Effective electron mass across crystals of four elements: finding a suitable candidate

The task is to find which of 8 crystals of four elements has an effective electron mass of 0.634 mₑ, within 0.020 mₑ. The effective electron mass is computed with PBE in the unnamed plane-wave code, one candidate at a time. Previous calculations provide the minimum direct gap for every candidate:

| candidate | structure | minimum direct gap (eV) |
|---|---|---|
| MgPb4Te2Se3 | R3m | 0.657 |
| Ba2SrZr3O9 | Pmm2 | 3.486 |
| LaSc2AlO6 | R3 | 4.314 |
| AlGa3In2P6 | P3m1 | 0.666 |
| GeSn2Te2Se | P3m1 | 0.383 |
| Mg3CdGe4O8 | Pm | 1.401 |
| Ba2SrSn3O9 | Cmmm | 0.905 |
| BaCaSn2O6 | P4/mmm | 0.996 |

Among crystals of four elements, a larger minimum direct gap has mostly gone with a larger effective electron mass in earlier results, and this guides which candidate to try next. Starting with Ba2SrSn3O9, we obtain 0.150 mₑ. That is below the target, so the next candidate should have a larger minimum direct gap: Ba2SrZr3O9, whose minimum direct gap is 3.486 eV. It gives 0.540 mₑ. A straight line through the last two results suggests a minimum direct gap near 4.108 eV. LaSc2AlO6, at 4.314 eV, is the nearest remaining candidate and yields 1.378 mₑ. Where this leaves us: the wanted crystal should have a minimum direct gap no lower than 3.486 eV and no higher than 4.314 eV. No candidate left untried meets that condition, so the search is closed after three runs. The best result was 0.540 mₑ, obtained for Ba2SrZr3O9.